Which of 12 crystals of space group I-4 has a minimum direct gap of 2.145 eV, within 0.200 eV? We calculate the minimum direct gap with PBEsol in Quantum ESPRESSO, one candidate at a time.

We start from the mean nearest-neighbour distance of each candidate, which earlier calculations provide. The values are collected below.

```
candidate   mean nearest-neighbour distance (Å)
HfSi5N8                                  1.7568
LiLaW2O8                                 1.9050
Si4GePbN8                                1.7691
LiIn2AuSe4                               2.5499
VBS4                                     1.9640
ZnSO4                                    1.5634
HfTiS4                                   2.2787
HfSiGe2O8                                1.7759
LiLaW2S8                                 2.3173
MgSO4                                    1.5575
MgCdGe2P4                                2.3821
LiLaW2Se8                                2.4404
```

Earlier results tell us something useful here: among crystals of space group I-4, the minimum direct gap is mostly smaller when the mean nearest-neighbour distance is larger. The choice of candidates follows this trend. The first candidate is LiLaW2O8, and its minimum direct gap comes out as 4.109 eV. The result is above the target. We therefore pick a crystal with a larger mean nearest-neighbour distance, HfTiS4 (2.2787 Å), and get 2.036 eV. That is close enough to the target of 2.145 eV, so the search ends with this crystal after two runs.